## Setting the change in volume per atom of Si5Ge3Sn4 (Cm) through the pressure

This workflow searches for the pressure that brings the change in volume per atom of Si5Ge3Sn4 (Cm) to -5.6 % (tolerance 0.4 %). Each run is a PET-MAD-S 1.6 calculation in UPET 0.3.1. The permitted settings are fixed at 2, 4, 6 and 8 GPa, and no other values can be requested.

The first run, at 6 GPa, gives -8.1 %. Since the value is too low and one run gives no sense of direction, 2 GPa is tried next. The result is -3.1 %. Drawing a straight line through the two most recent points suggests about 4.0 GPa. The closest setting that can be used is 4 GPa, yielding -5.8 %. This lies within the tolerance, so the search ends.